## Tuning the minimum direct gap of NaLiNb2O6 (R3) by shear strain between [0001] and [1-100]

Search for the shear strain between [0001] and [1-100] that brings the minimum direct gap of NaLiNb2O6 (R3) to 5.128 eV, within 0.006 eV, using HSE06@PBE calculations in GPAW. Geometries: taken from a prior relaxation with PBE. Calculations are limited to the settings 0, +0.75, +1.5 and +2.25 %.

The first calculation, at 0 %, comes out at 5.167 eV.

An end setting was used first and its value is too high. Only one side is left to search, and +0.75 % comes next, with 5.128 eV.

That meets the target of 5.128 eV within tolerance. No further runs needed.